The aim is to find which of 11 crystals of space group I4mm has a longitudinal speed of sound of 4.6 km/s, to within 0.1 km/s. The longitudinal speed of sound is calculated for one candidate at a time with MACE-MPA-0+D3(BJ) in MACE 0.3.16.

Each candidate's volume per atom is already known from earlier work and is given in the table below.

```
candidate     volume per atom (Å³)
Na2InAgO2                     16.7
SrLi2TaNbO7                   12.1
YSc7In4N12                    12.0
Y4Cu4Se3SO4                   15.8
Y4Cu4SeS3O4                   15.1
Sr3HfSnO7                     14.5
Y2BiSb3Br2O8                  16.2
Ac4BrCl3O4                    20.9
Ba2Ca2BiAsS                   33.4
Y2Bi3SbBr2O8                  16.9
Sr3HfGeO7                     13.6
```

In earlier results for crystals of space group I4mm, those with a larger volume per atom have mostly had a lower longitudinal speed of sound. This trend, which holds for crystals of space group I4mm, is used to guide the choice. Starting with Sr3HfGeO7, the result is 6.3 km/s. Too high, so Ac4BrCl3O4 is chosen next for its larger volume per atom of 20.9 Å³. Its result is 4.0 km/s. On a linear estimate, the target corresponds to a volume per atom near 19.0 Å³. Among the remaining crystals Y2Bi3SbBr2O8 is closest, at 16.9 Å³, and its result is 4.3 km/s. Since this lies below the target, the next candidate is Y4Cu4Se3SO4, with a smaller volume per atom of 15.8 Å³. It gives 4.4 km/s. Too low, so Y4Cu4SeS3O4 is chosen next for its smaller volume per atom of 15.1 Å³. Its result is 4.7 km/s. This is the crystal being sought, so the search ends here.